Locating a crystal with a specified band gap among crystals that contain silicon

The aim is to find, among 10 crystals that contain silicon, one with a band gap of 1.0 eV within 0.1 eV. Candidates are calculated one by one using PBE in GPAW. The crystal structures were relaxed beforehand with PBEsol.

The mean atomic mass of each candidate is already known and is listed below.

```
candidate   structure  mean atomic mass (u)
SiGeO4           Pmmm                    27
Si5Ge5Sn2          Pm                    62
Si3Ge2Sn         P3m1                    58
MgSiS3             Cc                    30
Mg4SiGeO8        P3m1                    23
MgHfSi       P6_3/mmc                    77
Si2Sn              Cm                    58
Si2GeSn           R3m                    62
NiPtIr2Si4         Pm                    94
Si2SnC3          Imm2                    35
```

The choice of candidate is guided by earlier results for crystals that contain silicon: in these, the mean atomic mass and band gap mostly move in opposite directions, so a higher mean atomic mass points to a smaller band gap.

First, Si5Ge5Sn2 is calculated, giving 0.0 eV. Too low. The next choice is Si3Ge2Sn, whose mean atomic mass of 58 u is lower, and it yields 0.0 eV. Since the value is too low, Si2SnC3 is tried next because of its lower mean atomic mass of 35 u. Its result is 1.0 eV. As this falls within the tolerance, the search ends with this crystal after three runs.